Aim: find the pressure at which InCd2SbO2 (I4/mmm) has a volume per atom of 17.08 Å³, within 0.07 Å³. Method: PBEsol, run in VASP 6.6.1. The choice is restricted to 0, 2.5, 5 and 7.5 GPa.

A first run is made at 0 GPa. It gives 18.43 Å³. 5 GPa is tried next because the value so far is too high and pressure lowers the volume per atom. The result is 17.50 Å³. The last two runs, joined by a straight line, point to about 7.3 GPa. The run is made at 7.5 GPa, the nearest setting, and gives 17.12 Å³. 7.5 GPa is the answer, with 17.12 Å³. In total the search used three runs.